Finding the share of Hf replaced by Zr that gives HfS2 (CdI2 type) a chosen mean nearest-neighbour distance

For HfS2 (CdI2 type), a mean nearest-neighbour distance of 2.542 Å is targeted, with a tolerance of 0.001 Å. The share of Hf replaced by Zr is varied, and each setting is calculated with rev-vdW-DF2 in VASP. The available runs cover the settings 0, 33.3, 66.7 and 100 %. No other setting can be run.

At 100 %, the result is 2.566 Å. The first run was made at an extreme setting. Its result was too high. This left only the settings on one side as candidates. The next choice was 66.7 %, which gave 2.548 Å. The result moved toward the target without reaching it. A run further along, at 0 %, gives 2.542 Å. The target was 2.542 Å, and this result lies within the tolerance. The search therefore ends.